The question is at which share of Te replaced by S the lattice parameter a of GaSbTeSe2 (single layer) reaches 3.9797 Å, within 0.0040 Å. I answered it with CHGNet 0.3.0 calculations in the chgnet package. Only 0, 33.3, 66.7 and 100 % are available as settings for the runs.

Starting at 100 %, the result is 3.9034 Å.

The first result, taken at the outermost setting, was under the target. The search can only move one way from there, so 66.7 % followed, giving 3.9496 Å.

Drawing a straight line through the last two results gives roughly 45 %. The next run is at 33.3 %, the nearest available setting, and gives 3.9772 Å.

That result is within the tolerance of the target, which ends the search.